**Search over strain along [001] under uniaxial stress for the target uniaxial stress of Cr2NiSe4 (spinel)**

The goal is the strain along [001] under uniaxial stress that brings the uniaxial stress of Cr2NiSe4 (spinel) to −0.50 GPa, with a tolerance of 0.10 GPa. The runs use MACE-MPA-0 in MACE 0.3.16. Only the settings -1.5, -0.75, +0.75 and +1.5 % are available for runs.

We start at −1.5 % and obtain −1.02 GPa. The value so far is too low. Since more stretching needs more tensile stress, the search moves to +0.75 %, which gives 0.56 GPa. The last two runs, joined by a straight line, point to roughly −0.76 %. At −0.75 %, the nearest available setting, the result is −0.53 GPa. The result matches the target of −0.50 GPa within the tolerance, and the search stops after three runs.